Among 13 crystals that contain yttrium, we look for a Young's modulus of 203.00 GPa, within 9.00 GPa. One candidate at a time, PET-OMat-S calculations in UPET give the Young's modulus. Earlier calculations give the formation energy for every candidate, as the following table shows.

```
candidate             formation energy (eV/atom)
YTiFe4 (F-43m)                            -0.121
YAl3 (Cu3Au type)                         -0.408
YSn2Pb (P4/mmm)                           -0.389
Y2Ga8Cu (P4/mmm)                          -0.411
Y2AlN3 (I4/mmm)                           -1.347
Y3Sc4AlN8 (Pm)                            -1.705
YPtSn (half-Heusler)                      -1.023
Y2MgC2 (P-6m2)                             0.162
Y2Re4SiGeC2 (Amm2)                        -0.394
Y2ScGaN4 (R-3m)                           -1.325
YGa9In2N12 (P1)                           -0.449
YSc2In3N6 (C2)                            -0.788
Y3Sc2Al2N7 (R3m)                          -1.532
```

Among crystals that contain yttrium, a higher formation energy mostly goes with a lower Young's modulus, according to earlier results. This guides which candidate we try.

Our first calculation, for YTiFe4, yields 128.73 GPa. The value falls short, and YSc2In3N6 (formation energy -0.788 eV/atom, which is lower) comes next, giving 238.30 GPa. A straight line through the last two results puts the target at a formation energy of about -0.573 eV/atom. Of the crystals left, YGa9In2N12 comes nearest, with -0.449 eV/atom. It gives 199.15 GPa. The search therefore ends with this crystal as the one we are looking for.